# Adjusting the strain along [110] under uniaxial stress to give CdS (zinc blende) a chosen transverse strain

The question here is at which strain along [110] under uniaxial stress the transverse strain of CdS (zinc blende) reaches 0.38 %, within 0.07 %. Calculations with PBEsol in Quantum ESPRESSO answer it. One thing to be aware of is that the setting cannot be varied freely. Runs are possible at -2, -1, +1 and +2 % and at no other values.

At -2 %, the starting point, the result is 0.72 %. The current result is too high, and a crystal that is stretched in one direction usually shrinks across it. Putting those two together, the next setting to try was -1 %. It gave 0.36 %. This result is within the tolerance, which ends the search. An interpolation between the runs puts exactly 0.38 % at about -1.06 %.